Target: a lattice parameter b of 3.315 Å for Nb3Ga3N8 (Pm), with a tolerance of 0.003 Å. We vary the share of Ga replaced by Al and calculate each case with SevenNet-l3i5 in SevenNet. The available runs are at 0, 33.3, 66.7 and 100 % only.

We start at 66.7 % and get 3.327 Å.
Too high, and with a single point the direction is unclear. A second run at 100 % gives 3.316 Å.
That is within the tolerance, so the search stops here.